Screening crystals of space group I4/mmm for a given maximum zone-centre phonon frequency without LO shift

The search looks among 16 crystals of space group I4/mmm for one with a maximum zone-centre phonon frequency without LO shift of 232.89 cm⁻¹, within 20.00 cm⁻¹. Each candidate is calculated in turn with PBEsol in the unnamed code. Earlier calculations provide the mean nearest-neighbour distance of all candidates. They are collected in the table below.

```
candidate     mean nearest-neighbour distance (Å)
NbAl5Ir2                                     2.59
Th2TeN2                                      2.57
Pt2W                                         2.73
InNiSn                                       2.69
K2Na2I2O                                     2.58
Tl2Pb3O5F2                                   2.34
ThOs2Si2                                     2.56
Ba3Au2O6                                     2.25
Cd4Ni                                        2.61
NbAl5Pt2                                     2.59
Al2CoNi5                                     2.49
Na2La2Zr3O10                                 2.10
Li2La2Si3O10                                 1.84
Ta3Mo2                                       2.75
YIn4N5                                       2.29
Ta8W                                         2.80
```

In crystals of space group I4/mmm, the mean nearest-neighbour distance and the maximum zone-centre phonon frequency without LO shift mostly move in opposite directions, as earlier results show. Those with a larger mean nearest-neighbour distance thus tend to have a lower maximum zone-centre phonon frequency without LO shift. This guided the search.

1. Ba3Au2O6 is calculated first. Its maximum zone-centre phonon frequency without LO shift comes out as 559.36 cm⁻¹.
2. The value is too high. The search moves to a larger mean nearest-neighbour distance. NbAl5Ir2, with 2.59 Å, gives 380.92 cm⁻¹.
3. This exceeds the target. Ta3Mo2 is chosen next, since its mean nearest-neighbour distance of 2.75 Å is larger. The result is 232.83 cm⁻¹.

The crystal meets the condition. The search took three runs.